### Search among crystals that contain oxygen for a crystal with a set mean nearest-neighbour distance

It is to be found which of 12 crystals that contain oxygen reaches a mean nearest-neighbour distance of 1.9860 Å to within 0.0200 Å. For this, PET-OMat-S calculations in UPET are run on one candidate at a time. Known values of the mean atomic mass are available for every candidate, as listed here.

```
candidate  structure  mean atomic mass (u)
Cd3CoO4        Pm-3m                 57.52
Ba4Ti3O10       Cmce                 50.17
LaAl2BiO6      Fm-3m                 49.78
Ba2TaFeO6     P4/mmm                 60.74
TiTaV2O8        P2/m                 38.22
Nb2MoO8         Cmm2                 37.25
Y2VPO8         I-4m2                 32.31
MnCuGe2O6         R3                 35.97
Zr2SiGeO8        I-4                 34.26
TaNbO5            Cm                 50.55
Mg2SiGeO6         Cm                 24.53
HfVMo2O8        C222                 45.78
```

The selection is guided by a trend seen in earlier results for crystals that contain oxygen: where the mean atomic mass is higher, the mean nearest-neighbour distance is mostly larger as well. A first calculation was made for Zr2SiGeO8, giving 1.8012 Å. Since the result was too low, LaAl2BiO6 was chosen next for its higher mean atomic mass of 49.78 u. A value of 2.0563 Å was obtained. The linear estimate based on the last two results is a mean atomic mass of about 45.50 u. Since HfVMo2O8, with 45.78 u, comes nearest among the remaining candidates, it was chosen, and 1.9931 Å was found. This crystal is therefore taken to be the one sought, and the search is concluded after three runs.